Finding the biaxial strain in the (0001) plane that gives Sb8Se9 (R-3m) a chosen volume per atom

Task: find the biaxial strain in the (0001) plane that gives Sb8Se9 (R-3m) a volume per atom of 27.76 Å³, within 0.03 Å³. The answer comes from rev-vdW-DF2 calculations done in VASP 6.6.1. Only -1, 0, +1 and +2 % are possible as settings for the runs.

A first run at 0 % gives 27.55 Å³. The current result is too low, and stretching a crystal usually gives it more volume. The search therefore continues with +2 %, which gives 27.99 Å³. A straight line through the last two points crosses the target at about +1.0 %. Of the available settings, +1 % is nearest. It gives 27.77 Å³. That lies within the tolerance around the target of 27.76 Å³. The search stops here.